The question was at which strain along [001] under uniaxial stress the minimum direct gap of Li2O (antifluorite) reaches 9.099 eV, within 0.020 eV. We answered it with DSH calculations in VASP 6.6.1. The structures used here had been relaxed beforehand with r2SCAN. Calculations could be set up at 0, +1.5, +3 and +4.5 % and at no other settings.

The first run, at 0 %, gave 9.335 eV.

After the first run at the end of the range gave too high a value, the only settings left were on one side of it. We ran +3 % next. The result was 9.088 eV.

That result met the target of 9.099 eV, and no further runs were made.

An interpolation between the runs gave about +2.87 % as the setting for exactly 9.099 eV.